This section determines which thickness of a film with (001) faces brings the band gap of Sr2NF (Fd-3m) to 0.62 eV within 0.02 eV, using vdW-DF2 in VASP. Structural relaxation preceded these calculations and was performed with HSE06. Calculations are available only at 5.3, 7.9, 10.6 and 13.2 Å.

At 5.3 Å, the starting point, the value is 0.26 eV.

A value that is too low at the extreme setting of the range leaves only one direction open. The search continued with 10.6 Å and obtained 0.56 eV.

The last step went in the right direction but not far enough, so the next run is made further on, at 13.2 Å. It gives 0.61 eV.

The value falls within the tolerance, which ends the search after three runs.